Tuning the density of Al2InAs2P (I-4m2) by pressure

To find the pressure at which the density of Al2InAs2P (I-4m2) comes to 4.19 g/cm³ within 0.01 g/cm³, we ran r2SCAN calculations in VASP. The possible settings were 0, 0.5, 1 and 2 GPa, and runs were restricted to these.

Starting at 0.5 GPa, we obtained 4.11 g/cm³.

Because pressure raises the density and the last result was too low, the next setting followed directly: 1 GPa. Its run gave 4.14 g/cm³.

The last two runs, joined by a straight line, pointed to about 1.83 GPa. The next run was at 2 GPa, the nearest available setting, and gave 4.19 g/cm³.

It lay within the tolerance, and the search stopped there.